## Finding the biaxial strain in the (010) plane that gives BiPF10 (P-1) a chosen effective electron mass

This search looks for the biaxial strain in the (010) plane that gives BiPF10 (P-1) an effective electron mass of 1.93 mₑ, to within 0.01 mₑ. Each run is a PBE+D3(BJ) calculation in VASP. Runs can be made at 0, +1, +2 and +3 % only.

The first run is made at 0 %. The result is 1.78 mₑ. A result that is too low at an extreme setting leaves settings on one side only. The search therefore continued with +1 %. This run gave 1.84 mₑ. The last step went the right way but not far enough. The next run is at +2 %, further on. It gives 1.87 mₑ. The value moved toward the target but did not reach it. So +3 % is tried next. It gives 1.93 mₑ. The result lies within the tolerance. No further runs were needed.